### Finding the pressure at which ScAlGa2N4 (Pm) reaches a target minimum direct gap

At which pressure does the minimum direct gap of ScAlGa2N4 (Pm) come to 4.75 eV, within 0.02 eV? Calculations with PBE0, run in VASP, are used to settle this. The geometries entering the workflow had already been relaxed using r2SCAN, not the method of the property calculations. Runs are possible only at the following settings: 0, 2, 4 and 6 GPa.

The initial run is made at 2 GPa and returns 4.80 eV. The value lies above the target. Since one run alone does not reveal the direction, a second run is made at 4 GPa, which gives 4.88 eV. A straight line through the last two runs reaches the target at about 0.8 GPa. The nearest available setting is 0 GPa, which gives 4.72 eV. Between 0 GPa and 2 GPa, two neighbouring settings, the result crosses the target of 4.75 eV, although neither run lands within the tolerance. The workflow reports 0 GPa as the closest, with 4.72 eV, and notes that interpolating linearly between the two results gives about 0.8 GPa.

All of these runs are collected in the following table, in the sequence in which they were carried out.

| pressure (GPa) | minimum direct gap (eV) |
|---|---|
| 2 | 4.80 |
| 4 | 4.88 |
| 0 | 4.72 |